# Screening crystals of space group Cm for a wanted band gap

We are looking for a crystal among 13 crystals of space group Cm with a band gap of 3.306 eV, give or take 0.100 eV. Each candidate is calculated in turn with HSE06 in VASP. The structures used here come from an earlier relaxation with r2SCAN.

For each candidate the mean atomic mass is already available:

| candidate | mean atomic mass (u) |
|---|---|
| BaSrP2O6 | 38 |
| GeSnSb2Te5 | 119 |
| Sn8Pb2Te5Se5 | 120 |
| GaInAsP | 73 |
| ZnCd3HgSe5 | 100 |
| K2TaNbO6 | 45 |
| MnCdS2 | 58 |
| Y3Sc3AlN7 | 38 |
| Si3Ge3SnC | 54 |
| LaSc3Bi2O9 | 56 |
| Al3In2Sb2P3 | 65 |
| YScIn2N4 | 52 |
| LaTa2AlO8 | 55 |

Earlier results for crystals of space group Cm show that those with a higher mean atomic mass mostly have a smaller band gap. We use that to pick the next candidate. We start with LaTa2AlO8, which gives 4.756 eV. To bring the value down, we choose a crystal with a higher mean atomic mass, namely GaInAsP (73 u). The result is 1.230 eV. A linear estimate from the last two results points to a mean atomic mass of roughly 62 u. The closest remaining candidate is Al3In2Sb2P3, at 65 u, which gives 1.746 eV. Too low, so the next candidate should have a lower mean atomic mass. We take LaSc3Bi2O9 (56 u) and get 3.311 eV. The result falls inside the tolerance, so this crystal is the one we were after.